# Screening crystals of three elements for a target minimum direct gap

We search 13 crystals of three elements for a minimum direct gap of 3.2 eV, allowing a deviation of 0.2 eV. The calculations, one candidate at a time, use r2SCAN0 in the unnamed code. All calculations start from structures that were relaxed with PBE in a previous step. To guide the choice, the table below lists the mean atomic mass of each candidate, which is already known.

| candidate | mean atomic mass (u) |
|---|---|
| MgCo2O4 (Pmmn) | 29.5 |
| AlCuSe2 (I-42d) | 62.1 |
| Ge5SnN8 (Pm) | 42.4 |
| HfSO (P2_13) | 75.5 |
| SnSO (P2_13) | 55.6 |
| Si3SnO8 (P2/m) | 27.6 |
| Li2PdSe2 (Immm) | 55.6 |
| SiGe5N8 (Pm) | 35.9 |
| YGa5N6 (P3m1) | 43.5 |
| InTlP2 (R3m) | 95.3 |
| Si3PbC4 (P3m1) | 42.4 |
| ZrSi3O8 (P2/m) | 25.3 |
| GaInSb2 (P-4m2) | 107.0 |

We can guide the search with a trend seen in earlier results for crystals of three elements: where the mean atomic mass is higher, the minimum direct gap is mostly smaller.

The first candidate is InTlP2, and the calculation gives 0.8 eV. Because the value is below the target, we look for a lower mean atomic mass and take AlCuSe2 (62.1 u). Its result is 3.1 eV. With this result the search is over, because this crystal is the one being sought.